## Selection from sheets that contain selenium on the basis of effective electron mass

Which of 11 sheets that contain selenium has an effective electron mass of 0.251 mₑ, within 0.020 mₑ, was determined by calculating the effective electron mass of the candidates one by one with r2SCAN+rVV10 in VASP 6.6.1.

Earlier calculations provide the band gap for every candidate. These values are given below.

```
candidate             form  band gap (eV)
PtSnSe4       single layer           1.02
Bi3SbTe5Se        2 layers           0.74
Ga3In3Te2Se4  single layer           1.83
SnSe2         single layer           1.10
Mo2SeS3       single layer           1.73
PtSnSe2S2         3 layers           1.18
SnSe              2 layers           1.15
SiSeS             3 layers           0.56
Sb4Te3Se3         2 layers           0.33
BiSbTeSe2         2 layers           0.91
MoTeSe        single layer           1.38
```

Earlier results for sheets that contain selenium show that those with a larger band gap mostly have a larger effective electron mass. This trend was used to guide the choice of candidates.

The search was started with MoTeSe, giving 0.573 mₑ. The result lay above the target. Accordingly, a candidate with a smaller band gap was selected, namely SiSeS (0.56 eV), which gave 0.257 mₑ. With this value, the crystal sought was found, and no further candidates were examined.